The exercise asked at which biaxial strain in the (001) plane the band gap of CaH2CClO3 (C2/m) reached 3.487 eV, within 0.005 eV. Calculations with PBE in VASP were used to answer it. Only -2, -1, 0, +1 and +2 % were open to calculation, so the answer had to be chosen from among these values.

The first run, at 0 %, gave 3.522 eV. As the first value was too high and its trend unknown, a second run was made at -2 %, which gave 3.437 eV. A straight line through the last two runs reached the target at about -0.8 %. The nearest available setting was -1 %, which gave 3.486 eV. This was within the tolerance of the target, and the search ended after three runs.